Screening crystals that contain aluminium by band gap

The task is to find, among 9 crystals that contain aluminium, one whose band gap is 2.8 eV within 0.1 eV. The band gap comes from PBEsol calculations in Quantum ESPRESSO 7.5, run for one candidate at a time.

The table lists the formation energy for each candidate, as obtained in earlier calculations.

```
candidate     structure  formation energy (eV/atom)
AlGaIn2Sb3As       Amm2                     -0.1170
Al3In2P5            R3m                     -0.4041
TaAl2            P6/mmm                     -0.1334
TaNbAl6          P4/mmm                     -0.3785
Sc3AlInN5          I4mm                     -1.4081
La2AlFeSe6        Fm-3m                     -0.9806
YScAlN3            Amm2                     -1.5068
ScAl2GaO6            Pm                     -2.8513
Al3GaAs2P2        P-4m2                     -0.4541
```

In earlier results for crystals that contain aluminium, the formation energy and the band gap mostly move in opposite directions. A higher formation energy therefore points to a smaller band gap, and that guides the choice. For Sc3AlInN5, the first candidate, the result is 0.3 eV. The result is below the target, so I moved to a crystal with a lower formation energy, namely ScAl2GaO6 at -2.8513 eV/atom. It gives 3.4 eV. The last result lies above the target. Going to a higher formation energy, the choice is YScAlN3 with -1.5068 eV/atom, giving 0.3 eV. After three runs, the search ends without a match. Going by the results so far and the rule that guided the search, the crystal we want should have a formation energy between -2.8513 eV/atom and -1.5068 eV/atom, but none of the untried candidates falls in that window. The closest result was that of ScAl2GaO6, at 3.4 eV.